**Matching a wanted density within a set of crystals of space group P3m1 that contain sulfur**

Among 15 crystals of space group P3m1 that contain sulfur, we look for one with a density of 7.60 g/cm³, to within 0.10 g/cm³. Calculations use PBE+D3(BJ) in VASP 6.6.1, one candidate per run. The table below gives the known mean atomic mass of every candidate.

```
candidate,mean atomic mass (u)
Nb4Se3S5,64
Mo4Se3S5,65
TiW3SeS7,75
ZrHf2TeS5,82
Ga8SeS7,54
Hf4Te3Se3S2,116
V2Sn2SeS7,54
Sn4Se7S,88
NbReSe3S,91
Pt4Sn4Te7SeS8,103
Ga3InS4,57
Ti2Sn3Se5S5,67
NbW3SeS7,79
TiTeS,69
TiSn3Se6S2,78
```

We choose candidates with one rule in mind: in earlier results for crystals of space group P3m1 that contain sulfur, those with a higher mean atomic mass mostly had a higher density. We start with Ti2Sn3Se5S5. Its density comes out as 4.98 g/cm³. Because the result is too low, Pt4Sn4Te7SeS8 is calculated next. Its mean atomic mass of 103 u is higher, and it yields 7.56 g/cm³. This is the crystal we were looking for, so the search ends here.